### The density of Pb4SeS3 (Pm-3m) as a function of share of Pb replaced by Sn

This section follows a search for the share of Pb replaced by Sn at which the density of Pb4SeS3 (Pm-3m) equals 6.40 g/cm³ within 0.10 g/cm³, using PBE in VASP. We cannot choose the setting freely, because runs are possible only at 0, 25, 50, 75 and 100 %.

Our first run is at 75 %. It gives 5.83 g/cm³. We are below the target, and with only one run the way forward is not clear. At 25 % the value is 6.92 g/cm³. A linear estimate based on the last two runs places the target at roughly 49 %. At 50 %, the closest setting we can use, the result is 6.38 g/cm³. With this value inside the tolerance, the search is complete after three runs.